Screening films with (11-20) faces by minimum direct gap

Using the unnamed code with PBEsol, we calculate the minimum direct gap of 11 films with (11-20) faces, one at a time, looking for a value of 1.557 eV within 0.070 eV. Earlier calculations have already provided the mean nearest-neighbour distance for all the candidates, which are listed here.

```
candidate	crystal structure	film	mean nearest-neighbour distance (Å)
Be4CdSe2S3(11-20)	R3m	7.2 Å	2.11
In4As2PN(11-20)	R3m	4.1 Å	2.37
GaInBiAs(11-20)	R3m	11.0 Å	2.56
MgZn2CdS4(11-20)	P3m1	7.8 Å	2.32
AlP(11-20)	wurtzite	17.4 Å	2.35
CdHg4Te4Se(11-20)	R3m	9.1 Å	2.71
AlGa2BAs4(11-20)	P3m1	3.8 Å	2.24
K2ZnCdBi2(11-20)	P-6m2	9.6 Å	2.94
Al2GaIn2P5(11-20)	R3m	4.0 Å	2.34
ZnCdSe2(11-20)	R3m	6.2 Å	2.45
Y3AlN4(11-20)	R-3m	6.7 Å	2.09
```

In earlier results for films with (11-20) faces, crystals with a larger mean nearest-neighbour distance have usually had a smaller minimum direct gap. The search makes use of this trend.

We start with AlP(11-20). Its minimum direct gap is calculated to be 1.726 eV. This is too high, so the next candidate should have a larger mean nearest-neighbour distance: In4As2PN(11-20), with 2.37 Å. It gives 1.560 eV. This crystal meets the requirement, so no further candidates need to be checked.